**A screen of crystals of four elements for a given minimum direct gap**

We look for a minimum direct gap of 3.6 eV, within 0.2 eV, among 13 crystals of four elements. Each candidate is calculated separately. The method is r2SCAN+rVV10, the unnamed program.

Below is the formation energy of each candidate, as found in earlier calculations.

```
candidate           formation energy (eV/atom)
ZrTiGe2O6 (I4mm)                       −2.3922
MgHfAl2O6 (P4/mmm)                     −2.9743
MgZnSn2O6 (R3)                         −2.0854
HfGe2SnO6 (P4/mmm)                     −1.7118
Ba2TaBiO6 (Amm2)                       −2.7045
HgSnPb4Se6 (P-3m1)                     −0.5375
Sr2HfSnO6 (Fm-3m)                      −3.1236
BiSb3Te2Se4 (Cm)                       −0.2642
LaZnPO (P4/nmm)                        −2.1114
Ge2Sn2Se3S (Pm)                        −0.3615
ZrHf2Pb3O9 (Pmm2)                      −2.7876
ZrHfGe2O8 (Pmmm)                       −2.6987
Y2TiSiO7 (Cm)                          −3.5953
```

Earlier results hold a useful hint for crystals of four elements. Those with a higher formation energy tend to have a smaller minimum direct gap. So the formation energy guides the search.

1. The first candidate is Ba2TaBiO6. Its minimum direct gap comes out as 1.1 eV.
2. This is too low. So we pick a crystal with a lower formation energy: Y2TiSiO7, with −3.5953 eV/atom. It gives 5.0 eV.
3. A linear estimate through the two most recent results gives a formation energy of about −3.2755 eV/atom. Of the candidates still available, Sr2HfSnO6 lies nearest at −3.1236 eV/atom, and its result is 4.9 eV.
4. This is too high. So we pick a crystal with a higher formation energy: ZrHf2Pb3O9, with −2.7876 eV/atom. It gives 3.0 eV.
5. The straight line through the last two results reaches the target at a formation energy of about −2.8937 eV/atom, and MgHfAl2O6 (−2.9743 eV/atom) is closest among those left. It gives 3.7 eV.

It is within the tolerance, so the search ends with this crystal.